The target was a volume per atom of 15.982 Å³, within 0.050 Å³, for SiO2 (P6_322), to be reached by choosing the biaxial strain in the (0001) plane. The calculations were done with SevenNet-0+D3(BJ) in SevenNet 0.13.0. The settings open to the runs were limited to -1.2, 0, +1.2 and +2.4 %.

The starting point was 0 %, where the value came out as 15.678 Å³. At this point the result was too low. It is known that stretching a crystal usually gives it more volume, so the search moved to +2.4 %. This gave 16.355 Å³. A linear estimate from the last two runs put the target at about +1.1 %, so the next run was at +1.2 %, the closest setting available. It gave 16.012 Å³. The result matched the target of 15.982 Å³ within the tolerance, and no further runs were made.